## A search of crystals that contain gallium for a specified band gap

We search among 10 crystals that contain gallium for a crystal with a band gap of 0.505 eV, within 0.040 eV. We calculate the band gap for one candidate at a time with r2SCAN+D3(BJ)-ATM in the unnamed plane-wave code. We list the volume per atom of all candidates, taken from earlier calculations, in the table below.

```
candidate       structure  volume per atom (Å³)
Ga3InAs4            P-43m                  23.8
GaAlSb2              P3m1                  28.8
GaIn3BiAs3           Amm2                  29.0
Al2GaIn2N5            R3m                  12.5
GaAuF4               Cmmm                  14.7
ScAlGa4N6              Cm                  11.6
Ga3In5Te2Se2S4       P3m1                  27.6
Ga3SbAs2            I-4m2                  24.4
AlGa2InAs4           Amm2                  23.9
Ga3InSb3As           Amm2                  28.6
```

The choice of candidates follows a trend seen in earlier results for crystals that contain gallium. In these, a larger volume per atom usually comes with a smaller band gap.

1. Our first calculation, for Ga3InSb3As, gives 0.000 eV.
2. To bring the value up, we move to AlGa2InAs4, which has a smaller volume per atom (23.9 Å³). Its result is 0.894 eV.
3. A linear estimate from the last two results places the target near a volume per atom of 25.9 Å³. The nearest remaining candidate, Ga3SbAs2 with 24.4 Å³, yields 0.530 eV.

With this result inside the tolerance, the search identifies this crystal and concludes after three runs.